We asked at which pressure the density of Hg2PF (R3m) reaches 10.837 g/cm³, to within 0.090 g/cm³, and answered this with PBEsol calculations in Quantum ESPRESSO. Only the settings 0, 1.5, 3, 4.5 and 6 GPa are accessible in these calculations.

The first run, at 0 GPa, gives 8.105 g/cm³.

At this point the value is too low. It is known that pressure raises the density. Following this, we chose 3 GPa, which gives 10.331 g/cm³.

This moved toward the target but fell short of it. Going further, to 4.5 GPa, gives 10.580 g/cm³.

A straight line through the last two runs reaches the target at about 6.0 GPa. The nearest available setting is 6 GPa, which gives 10.809 g/cm³.

This value is close enough to the target of 10.837 g/cm³, and no further runs are needed.